## Finding the pressure that gives Cs2CdSeSO6 (R3m) a chosen band gap

At which pressure does the band gap of Cs2CdSeSO6 (R3m) reach 3.99 eV, within 0.02 eV? Calculations with r2SCAN in VASP answer the question. Calculations are available only at 0, 1.5, 3 and 4.5 GPa.

The calculation at 0 GPa, the first in the series, gives 3.82 eV. The search began at the end of the range of settings, where the result came out too low. This leaves settings on one side only. With 3 GPa the calculation gives 4.11 eV. By a linear estimate from the last two runs, the target lies at about 1.8 GPa. The closest setting that can be used is 1.5 GPa, and it gives 3.98 eV. The result is within the tolerance, and with that the search is complete after three runs.

The runs are listed here in the order in which they were made.

| pressure (GPa) | band gap (eV) |
|---|---|
| 0 | 3.82 |
| 3 | 4.11 |
| 1.5 | 3.98 |